### Searching crystals that contain mercury for a chosen density of states near the Fermi level

Among 14 crystals that contain mercury, we look for one whose density of states near the Fermi level is 0.394 states/eV per atom, give or take 0.020 states/eV per atom, using PBEsol in Quantum ESPRESSO to calculate one candidate after another. Earlier calculations supply one number per candidate, the mean nearest-neighbour distance:

```
candidate,structure,mean nearest-neighbour distance (Å)
AuHg,NiAs type,2.7813
HgCdSe2,P4/mmm,2.8252
RbHgH3,cubic perovskite,2.2281
LaGaHg,P-6m2,2.9070
NiHg3,Cu3Au type,2.9449
LiHg,CsCl type,2.8244
Mg2ZnHgO4,P4/mmm,2.2298
MgHg3O4,Cmmm,2.2193
Hg5Te4Se,I4/mmm,2.9057
HgS,P3_121,2.6498
SrHg2As2,I4/mmm,2.8408
Cd4HgO5,I4/m,2.3271
InHgO2,P6_3/mmc,2.2088
LiHg3,Cu3Au type,3.0801
```

A pattern from earlier results for crystals that contain mercury helps here: those whose mean nearest-neighbour distance is larger mostly have a density of states near the Fermi level that is higher.

1. The first candidate is HgCdSe2, with a density of states near the Fermi level of 0.344 states/eV per atom.
2. The value is below the target, so the next choice is LaGaHg, with a larger mean nearest-neighbour distance of 2.9070 Å, and it gives 0.754 states/eV per atom.
3. A straight line through the last two results puts the target at a mean nearest-neighbour distance of about 2.8352 Å. Of the crystals left, SrHg2As2 comes nearest, at 2.8408 Å, and gives 0.396 states/eV per atom.

This is the crystal the search was looking for, found after three runs.